Minimum direct gap of Hf2Si3C5 (R3m) as a function of biaxial strain in the (0001) plane

The task is to determine the biaxial strain in the (0001) plane that brings the minimum direct gap of Hf2Si3C5 (R3m) to 0.90 eV, allowing a deviation of 0.02 eV. Each run is a PBE calculation in VASP. Consider only 0, +1, +2 and +3 %, since runs at any other setting are not possible here.

At 0 %, the calculation yields 0.78 eV.

The first value is too low, and it was obtained at an end of the range. Only one direction is left. Setting +2 % gives 1.01 eV.

The line through the two most recent results meets the target at roughly +1.0 %. Rounded to an available setting, this is +1 %, giving 0.89 eV.

This meets the target of 0.90 eV within the tolerance. The search ends after three runs.